We search 9 crystals that contain selenium for a mean nearest-neighbour distance of 2.31 Å, within 0.03 Å. Each candidate needs its own calculation. These use SevenNet-0 in SevenNet. The mean atomic mass is already known for each candidate. The table lists it.

```
candidate,structure,mean atomic mass (u)
AlGaCu2Se4,P-3m1,67.5
CuSeCN,P6_3mc,42.1
MgHg3SeS3,Pm,100.2
Cs2Se,Fdd2,114.9
Pb4Se3S,Pm-3m,137.2
Ge2Sn2TeSe3,P4/mmm,93.4
BeCd3SeS3,R3m,65.2
Sn2SeS,P4/mmm,87.1
Na2Li2SeS,R3m,28.5
```

Among crystals that contain selenium, a higher mean atomic mass mostly goes with a larger mean nearest-neighbour distance. This is known from earlier results. It guides the choice of candidates. We begin with CuSeCN, which gives 1.51 Å. Too low. We move to a higher mean atomic mass and choose Sn2SeS (87.1 u). The result is 2.98 Å. A straight line through the last two results puts the target at a mean atomic mass of about 66.6 u. Of the remaining candidates, AlGaCu2Se4 comes nearest, with 67.5 u. It gives 2.37 Å. The last two results give a linear estimate. The target should lie at a mean atomic mass of about 65.6 u. Among those left, BeCd3SeS3 is closest at 65.2 u. It yields 2.33 Å. The tolerance is met. We have found the crystal we were looking for.